### Locating the biaxial strain in the (0001) plane that yields a desired volume per atom for SiO2 (P6_422)

At which biaxial strain in the (0001) plane does the volume per atom of SiO2 (P6_422) reach 13.84 Å³, within 0.02 Å³? We answer this with rigid-ion Morse calculations in LAMMPS. Runs can be carried out only at 0, +1.5, +3 and +4.5 %, with no intermediate settings.

The search begins at +3 %, with a result of 14.15 Å³.

0 % is chosen next because the value is too high and stretching a crystal usually gives it more volume. This run gives 13.85 Å³. This lies within the tolerance, and the search ends after two runs.